For WP (WC type), the biaxial strain in the (0001) plane is sought at which the density of states near the Fermi level equals 0.39 states/eV per atom to within 0.01 states/eV per atom. The runs are done with WC in Quantum ESPRESSO 7.5. Runs are available only at -3, -1.5, 0, +1.5 and +3 %.

The first run, at -1.5 %, gives 0.36 states/eV per atom.

Too low, but the direction is not yet known, so the next run is at -3 %. It gives 0.34 states/eV per atom.

The last step went the wrong way, so the next run is on the other side, at 0 %. It gives 0.38 states/eV per atom.

The target of 0.39 states/eV per atom is met within the tolerance, and the search is complete.